# Selection of a crystal with a required density of states near the Fermi level from films that contain lead

Which of 14 films that contain lead has a density of states near the Fermi level of 0.621 states/eV per atom, to within 0.020 states/eV per atom? Candidates are calculated one after another with r2SCAN in the unnamed code. The table below shows the mean nearest-neighbour distance of each candidate, as obtained in earlier calculations.

```
candidate          crystal structure                     film  mean nearest-neighbour distance (Å)
YPb3(111)                 Cu3Au type                   14.1 Å                               3.2415
ThPb3(111)                         –  11 Å, Pb at the surface                               3.2831
Hf5Sn6Pb4(0001)                    –  13 Å, Pb at the surface                               2.9453
PbBi(110)                     P4/mmm                    5.0 Å                               3.2053
Ge4Sn3Pb(100)                      –  11 Å, Pb at the surface                               2.7048
NaPb3(111)                Cu3Au type                    8.4 Å                               3.3727
Si3Sn2Pb3(11-20)                P3m1                    6.6 Å                               2.6674
Th2In3Pb3(111)                     –  11 Å, In at the surface                               3.2954
Hf2Ge3Pb(100)                      –   8 Å, Pb at the surface                               2.7424
SiSn2Pb(010)                  P2_1/m                    6.7 Å                               2.7010
YScPb(100)                    I4/mmm                    9.0 Å                               3.1160
Ba6Pd5Pb4O15(100)                  –  10 Å, Pb at the surface                               2.1870
ThPb(11-20)                     R-3m                    3.5 Å                               3.2636
Th2Sn3Pb3(111)                     –  11 Å, Sn at the surface                               3.2253
```

Previous results for films that contain lead suggest that the density of states near the Fermi level is mostly higher when the mean nearest-neighbour distance is larger, and the candidates are chosen accordingly. The first candidate is Ba6Pd5Pb4O15(100), whose density of states near the Fermi level comes out as 0.178 states/eV per atom. With the value too low, Hf2Ge3Pb(100) is chosen next for its larger mean nearest-neighbour distance of 2.7424 Å. The calculation returns 0.542 states/eV per atom. Linear estimation from the two latest results points to a mean nearest-neighbour distance near 2.8629 Å. The remaining candidate closest to this is Hf5Sn6Pb4(0001) (2.9453 Å), for which the result is 0.615 states/eV per atom. The deviation from the target is within the tolerance, which identifies this crystal as the one sought.